The task is to find, among 11 crystals that contain palladium, one with a mean nearest-neighbour distance of 2.71 Å, within 0.02 Å. Candidates are calculated one by one with LDA in VASP. Known beforehand: the mean atomic mass of every candidate.

| candidate | mean atomic mass (u) |
|---|---|
| PdSi2 (fluorite) | 54.2 |
| ScPd3 (Cu3Au type) | 91.1 |
| In2Pd8Se (P4/mmm) | 105.5 |
| Ag3Pd2 (P4/mmm) | 107.3 |
| La2Pd3Pt3 (P-4m2) | 147.8 |
| PdSiAs (half-Heusler) | 69.8 |
| PdSi (CsCl type) | 67.3 |
| PdPtS2 (R3m) | 91.4 |
| Ni2PdPtSi2 (P3m1) | 79.2 |
| AlPd3 (Cu3Au type) | 86.6 |
| InPd12Pb3 (Im-3m) | 125.8 |

Earlier results for crystals that contain palladium show a trend. Those with a higher mean atomic mass mostly have a larger mean nearest-neighbour distance. This guides the choice.

1. First candidate: PdSi, giving 2.61 Å.
2. Since the result is too low, the next candidate has a higher mean atomic mass. This is Ni2PdPtSi2, with 79.2 u. Its result: 2.30 Å.
3. The result for Ni2PdPtSi2 moved away from the target. This goes against the rule of thumb. So the mean atomic mass is not all that counts. The search goes on. Since the result is too low, the next candidate has a higher mean atomic mass. This is InPd12Pb3, with 125.8 u. Its result: 2.80 Å.
4. By a linear estimate the target lies at a mean atomic mass near 117.4 u. Among those left, Ag3Pd2 is closest (107.3 u). Its result: 2.71 Å.

That is close enough to 2.71 Å. This crystal is the answer.